# Crystals that contain hydrogen selected by their effective hole mass

The aim is to find, among 10 crystals that contain hydrogen, a crystal with an effective hole mass of 1.93 mₑ, allowing 0.09 mₑ. Calculations with PBEsol in Quantum ESPRESSO are done for one candidate after another. For each candidate, the table below lists the band gap obtained in earlier calculations.

```
candidate      structure  band gap (eV)
CsHF2             I4/mcm            6.6
Ba2RuH6            Fm-3m            1.8
CaHF        half-Heusler            4.5
Cs2LiAlH6          Fm-3m            2.1
RbHO              P2_1/m            3.2
SrPH                 R3m            0.6
BaCaLi2H6          Fm-3m            1.7
InHF2             P4/mmm            0.9
CaH12Br2O6          P321            4.2
Mg3CdH5F3           Amm2            2.6
```

The choice of candidates is guided by earlier results for crystals that contain hydrogen, in which a larger band gap usually came with a larger effective hole mass.

We begin with Cs2LiAlH6, for which the calculation gives 0.74 mₑ.

That falls short of the target, which points to a larger band gap. The next candidate is RbHO (3.2 eV), and it yields 1.87 mₑ.

With 1.87 mₑ, RbHO meets the target of 1.93 mₑ, and the search ends after two runs.